Pressure as a control parameter for the density of ZnS (wurtzite)

We want to find the pressure at which ZnS (wurtzite) has a density of 4.453 g/cm³, to within 0.020 g/cm³. The calculations are done with PBEsol in VASP. In this protocol, the allowed settings are fixed to 0, 2.5, 5 and 10 GPa. Intermediate settings cannot be run.

At 0 GPa, the first calculation gives 4.203 g/cm³.

Known from physics: pressure raises the density. With the current value too low, the search moves to 5 GPa and obtains 4.446 g/cm³. That is close enough to the target, and no further run is needed.